Which of 10 crystals of space group I4/mmm had a density of states near the Fermi level of 0.670 states/eV per atom, within 0.010 states/eV per atom? To find out, we calculated the density of states near the Fermi level of one candidate at a time, using vdW-DF-C09 in SIESTA. We did not relax the structures in this step. They had already been relaxed with r2SCAN. The table below lists the mean atomic mass of each candidate, which was already known before the search.

```
candidate   mean atomic mass (u)
TiMoGe                      72.1
TiVGe                       57.1
Ti2Cu                       53.1
ZrTiGe                      70.6
BaCaPd4As4                  90.3
BaCaPd4P4                   72.7
BaCaPd4Bi4                 143.9
NbPd3                      103.0
V8Au                        67.2
BaCaPd4Sb4                 109.0
```

We used a trend seen in earlier results for crystals of space group I4/mmm: those with a higher mean atomic mass mostly had a lower density of states near the Fermi level. This guided which candidate we picked. Our first calculation was for BaCaPd4Sb4, which gave 0.365 states/eV per atom. The result was below the target. We therefore picked V8Au, with a lower mean atomic mass of 67.2 u, and got 1.015 states/eV per atom. The last two results defined a straight line, which met the target at a mean atomic mass of about 89.4 u. We chose BaCaPd4As4 (90.3 u) as the closest match and obtained 0.352 states/eV per atom. A straight line through the last two results gave about 79.2 u for the mean atomic mass we needed. The closest candidate still available was BaCaPd4P4, at 72.7 u, and it gave 0.321 states/eV per atom. Here the rule of thumb failed: the result for BaCaPd4P4 was further from the target than before. Other things besides the mean atomic mass played a part, so we went on. Since the value was too low, the next candidate needed a lower mean atomic mass. We took ZrTiGe (70.6 u), which gave 0.663 states/eV per atom. This crystal met the target of 0.670 states/eV per atom within the tolerance, so we stopped.